Selecting from crystals of two elements by density

The aim is to find, among 12 crystals of two elements, a crystal whose density is 4.02 g/cm³ within 0.50 g/cm³. Each candidate is calculated in turn with PET-MAD-S 1.6 in UPET 0.3.1. The mean atomic mass of each candidate is already known:

| candidate | structure | mean atomic mass (u) |
|---|---|---|
| NbN | rock salt | 53.5 |
| Si7Sn5 | Cm | 65.8 |
| WMo | R-3m | 139.9 |
| In2S3 | C2/m | 65.2 |
| MgS | rock salt | 28.2 |
| GaPt3 | Cu3Au type | 163.7 |
| SnF2 | P4_12_12 | 52.2 |
| NbW3 | P4/mmm | 161.1 |
| TiAl | R-3m | 37.4 |
| W4C3 | Cmmm | 110.2 |
| SrSi2 | R-3m | 47.9 |
| TiTa | P3m1 | 114.4 |

The choice rests on earlier results for crystals of two elements, in which a higher mean atomic mass mostly comes with a higher density. The first candidate is NbN, and its density comes out as 8.23 g/cm³. The result is too high. Next is MgS, whose mean atomic mass is lower at 28.2 u, and it gives 2.65 g/cm³. By a straight line through the last two results, the target lies at a mean atomic mass of roughly 34.4 u. Next is TiAl (37.4 u), with a result of 3.78 g/cm³. This crystal is the one that was looked for, so the search ends here.